**Finding the share of In replaced by Ga that sets the density of InSe (P-6m2)**

Target: a density of 5.39 g/cm³ for InSe (P-6m2), within 0.02 g/cm³. Setting: share of In replaced by Ga. Method: r2SCAN+D3(BJ) in VASP. Calculations are available only at 0, 12.5, 50, 87.5 and 100 %.

At 87.5 %, the result is 5.11 g/cm³. This falls short of the target. A single run gives no direction. At 50 %, the result is 5.28 g/cm³. The last two runs suggest, by a straight line, about 26 %. The closest setting we can use is 12.5 %. It yields 5.40 g/cm³. At 12.5 %, the result is 5.40 g/cm³. This is within the tolerance. The search needed three runs.